# Adjusting pressure to reach a set lattice parameter a for Si3Ge5 (P3m1)

This section looks for the pressure at which the lattice parameter a of Si3Ge5 (P3m1) is 3.8722 Å, within 0.0050 Å. All runs use PET-MAD-S 1.6 in UPET 0.3.1. Calculations can be carried out only at the following settings: 0, 2, 4 and 6 GPa.

The first run, at 6 GPa, gives 3.8468 Å. Physically, pressure usually shortens the lattice parameters. The value so far being too low, the next run uses 2 GPa and produces 3.9032 Å. From a linear estimate through the last two runs, the target lies near 4.2 GPa. The run at 4 GPa, the closest available, gives 3.8733 Å. This is within the tolerance of the target, and the search ends.